In this example we ask at which biaxial strain in the (100) plane the strain normal to the plane of Pt2Se3S (Cm) reaches -2.609 %, within 0.300 %. We answer the question with calculations using LDA in SIESTA. Only the settings -1.6, -0.8, +0.8 and +1.6 % are available for the calculations.

At +0.8 %, the calculated value is -1.330 %.

The current value is too high. From physics we expect the following: a crystal that is stretched in a plane usually gets thinner across it. Following this, we continue with +1.6 % and obtain -2.597 %.

With this result the target is met within the tolerance. In total the search required two runs.